On the choice of strain along [0001] under uniaxial stress for a given band gap of Mo2TeSe2S (P3m1)

At what strain along [0001] under uniaxial stress does Mo2TeSe2S (P3m1) attain a band gap of 1.255 eV, to within 0.010 eV? Calculations with B3LYP in PySCF are used to answer this. The geometries were taken from an earlier relaxation with PBE+D3(BJ). Calculations are available only at the following settings: -2.25, -1.5, -0.75 and 0 %.

The first run, at 0 %, gives 1.277 eV.

The first run used the extreme setting, and the value it gave is too high. Only settings on one side of the range remain, so -0.75 % is tried next. It gives 1.224 eV.

Although 1.255 eV lies between the results for -0.75 % and 0 %, which are adjacent among the available settings, neither result falls within the tolerance. Of the two, 0 % comes closest, with 1.277 eV. Interpolating linearly gives an estimate of about -0.31 %.